Volume per atom of Fe3Ni5Pt4 (Amm2) as a function of biaxial strain in the (010) plane

At what biaxial strain in the (010) plane does the volume per atom of Fe3Ni5Pt4 (Amm2) come to 12.377 Å³, within 0.030 Å³? To answer this, we carried out EAM calculations with LAMMPS. Only the settings 0, +1.5, +3 and +4.5 % are accessible in these calculations.

The search begins at 0 %, with a result of 11.967 Å³. At this point the value is too low. It is known that stretching a crystal usually gives it more volume. Following this, we chose +1.5 %, which gives 12.161 Å³.

A straight line through the last two runs reaches the target at about +3.2 %. The nearest available setting is +3 %, which gives 12.374 Å³. The result falls within the tolerance, which completes the search after three runs.

Each run mentioned in the text appears in the table below, arranged in the order of calculation.

| strain (%) | volume per atom (Å³) |
|---|---|
| 0 | 11.967 |
| 1.5 | 12.161 |
| 3 | 12.374 |